This example searches among 13 crystals that contain gallium. The goal is a bulk modulus of 153 GPa, within 6 GPa. Each run calculates one candidate with PBE in the unnamed code.

Earlier calculations give the mean nearest-neighbour distance of each candidate. They are listed below.

| candidate | structure | mean nearest-neighbour distance (Å) |
|---|---|---|
| Ga3AlN4 | Pm | 1.93 |
| Ga2HgTe4 | I-4 | 2.70 |
| ScAl2GaO6 | R3 | 1.93 |
| Al2GaAs3 | Imm2 | 2.48 |
| GaIn4Sb5 | R3m | 2.82 |
| Al5GaSb2As4 | Cm | 2.51 |
| Al3GaSe6 | R3 | 2.55 |
| AlGaInAs3 | Imm2 | 2.52 |
| Lu3ScAl2Ga2O12 | R3 | 1.98 |
| AlGaIn2P4 | Cm | 2.43 |
| AlGa3Co4 | Im-3m | 2.49 |
| GaInAs2N4 | P3m1 | 2.01 |
| YAlGa4N6 | Cm | 1.96 |

What do earlier results tell us? For crystals that contain gallium, the bulk modulus is mostly lower when the mean nearest-neighbour distance is larger. We pick candidates with this in mind. For ScAl2GaO6, the first candidate, we get 202 GPa. The result lies above the target. So we turn to Lu3ScAl2Ga2O12, which has a larger mean nearest-neighbour distance of 1.98 Å. Its value is 150 GPa. This crystal meets the target of 153 GPa. We stop after two runs.